At which biaxial strain in the (0001) plane does the in-plane stress of Ba2TaBiO6 (R-3) reach -2.193 GPa, within 0.400 GPa? We answer this with PBE calculations in GPAW 26.7.0. The setting must come from the list -2, -1, +1 and +2 %, as these are the only values at which a run is possible.

We begin at -2 % and obtain -4.236 GPa. The value so far is too low. Since more stretching needs more tensile stress, the next run moves to +1 %, which gives 2.149 GPa. Drawing a straight line through the last two results, we expect the target at about -1.0 %. The nearest setting we can use is -1 %, which yields -2.155 GPa. The result is close enough to the target of -2.193 GPa, so no further run is needed.